This part of the work searches over biaxial strain in the (010) plane for LiGaO2 (Pna2_1) until its density matches 4.065 g/cm³ to within 0.005 g/cm³, using PET-OMat-S calculations in UPET 0.3.1. The available settings are -1, -0.5, 0, +0.5 and +1 %, and nothing in between can be run.

At −1 %, the starting point, the result is 4.088 g/cm³.

Our current value is too high, and stretching a crystal usually lowers its density. That tells us which side to search, so the next setting was −0.5 %, giving 4.064 g/cm³.

This is close enough to the target of 4.065 g/cm³, and we stop after two runs.